This page records a search for the biaxial strain in the (10-10) plane that brings the density of NaNbS2 (P6_3/mmc) to 4.354 g/cm³ (tolerance 0.010 g/cm³), using PBE in VASP 6.6.1. Runs are possible at -3.6, -2.4, -1.2 and 0 % and at no other settings.

I started at 0 %, which gives 4.140 g/cm³. The result so far is too low. Since stretching a crystal usually lowers its density, I moved to −2.4 %, which gives 4.287 g/cm³.

By a straight line through the two latest results the target lies at about −3.5 %. At −3.6 %, the closest available, I get 4.361 g/cm³. The target of 4.354 g/cm³ is met within the tolerance, and the search stops.